# CdSiSbN (P3m1): adjusting pressure to reach a required lattice parameter c

At which pressure does the lattice parameter c of CdSiSbN (P3m1) reach 6.5500 Å, within 0.0020 Å? This is answered by calculations with LAK in VASP. The setting can take only the values 0, 0.5, 1 and 1.5 GPa, and each run uses one of these.

We begin at 0 GPa, which yields 6.5986 Å.

The value so far is too high. Since pressure usually shortens the lattice parameters, the next setting is 1 GPa, which gives 6.5655 Å.

From a linear estimate based on the last two runs, the target should be reached at roughly 1.47 GPa. The nearest available setting is 1.5 GPa, so the next run is made there. It gives 6.5508 Å.

The result lies within the tolerance of the target value, and the search stops after three runs.

In order of execution, the runs described above are as follows.

```
pressure (GPa)	c (Å)
0	6.5986
1	6.5655
1.5	6.5508
```